For CuS (P4_2/mmc), the strain along [110] under uniaxial stress is sought at which the transverse strain comes to 1.50 % within 0.20 %. The runs use r2SCAN+D4 in the unnamed plane-wave code. Calculations are available only at the following settings: -3, -1.5, +1.5 and +3 %.

A first run is made at -1.5 %. It gives 0.75 %. Because a crystal that is stretched in one direction usually shrinks across it and the value so far is too low, -3 % is the setting to try next. It gives 1.48 %. This is within the tolerance, which ends the search after two runs.